### Target mean nearest-neighbour distance within crystals of space group P6_3/mmc: candidate search

The mean nearest-neighbour distance is calculated with r2SCAN+rVV10 in the unnamed code for one candidate at a time, until one of 12 crystals of space group P6_3/mmc gives 2.13 Å within 0.03 Å. The candidates are listed with their known mean atomic mass.

\begin{tabular}{lr}
\hline
candidate & mean atomic mass (u) \\
\hline
Ta2Al3Ir & 105.84 \\
SrNiS3 & 48.50 \\
TaS2 & 81.69 \\
VTe2 & 102.05 \\
NbRu3 & 99.03 \\
WB2 & 68.49 \\
CoRe3 & 154.39 \\
ZnMoN2 & 47.34 \\
Rb3Mo2Cl9 & 54.81 \\
CrB2 & 24.54 \\
ScAuO2 & 68.48 \\
MoB2 & 39.19 \\
\hline
\end{tabular}

Among crystals of space group P6_3/mmc, a higher mean atomic mass has mostly been found together with a larger mean nearest-neighbour distance in earlier calculations, and the search is guided accordingly. CoRe3 is calculated first, giving 2.65 Å. This is too high, so a crystal with a lower mean atomic mass is taken next: VTe2, with 102.05 u. It gives 2.71 Å. The value for VTe2 departs from the target despite the rule of thumb, indicating that the mean atomic mass is not decisive by itself. The search proceeds. Since the value is too high, MoB2 is calculated next for its lower mean atomic mass of 39.19 u. The result is 1.93 Å. A straight line through the last two points meets the target at a mean atomic mass of about 55.31 u. The nearest remaining crystal is Rb3Mo2Cl9 (54.81 u), which gives 2.63 Å. A linear estimate from the last two results places the target near a mean atomic mass of 43.65 u. The closest remaining candidate, ZnMoN2 at 47.34 u, yields 2.13 Å. This matches 2.13 Å within the tolerance, so the search is concluded with this crystal.